The target is a work function of 3.478 eV for ZrMoN2 (P-6m2), to within 0.010 eV. The setting varied is thickness of a film with (11-20) faces, and each run uses PBE in VASP. Calculations are available only at the following settings: 4.5, 6, 7.5 and 9 Å.

The first run, at 6 Å, gives 3.572 eV. The result exceeds the target. To find the direction, a second run follows at 4.5 Å and yields 3.483 eV. The search is complete after two runs, since the result lies within the tolerance.